This section follows a search for the strain along [100] under uniaxial stress at which the mean nearest-neighbour distance of ScAlIn2N4 (Cm) equals 2.0051 Å within 0.0006 Å, using r2SCAN in VASP 6.6.1. Runs exist for -2, -1, 0, +1 and +2 % and for no other settings, so the question has to be answered on this grid.

A first calculation at 0 % yields 2.0105 Å. Our current result is too high. We know from physics that stretching a crystal usually moves its atoms apart. This points to -2 % as the next setting, and the calculation gives 2.0050 Å. With this value inside the tolerance, the search is complete after two runs.